We search 8 crystals with the half-Heusler structure for one whose refractive index equals 3.841 within 0.020. Each candidate in turn gets a calculation with r2SCAN in the unnamed plane-wave code. For each candidate, the band gap is already known from earlier calculations:

```
candidate  band gap (eV)
VCoSi              0.806
HfRhSb             1.242
TaIrGe             1.172
ZrPtSn             1.124
TiPtSn             0.979
HfPtSi             1.450
TiCoSb             1.201
HfPtSn             1.051
```

To choose among the candidates, the search uses what earlier results show for crystals with the half-Heusler structure, namely that a larger band gap mostly comes with a lower refractive index.

Starting with HfPtSi, we find a refractive index of 3.746.

The result lies below the target. We therefore turn to TiCoSb, whose band gap of 1.201 eV is smaller, and obtain 4.294.

The result lies above the target. We therefore turn to HfRhSb, whose band gap of 1.242 eV is larger, and obtain 3.821.

This value meets the target of 3.841, so the search has found its crystal.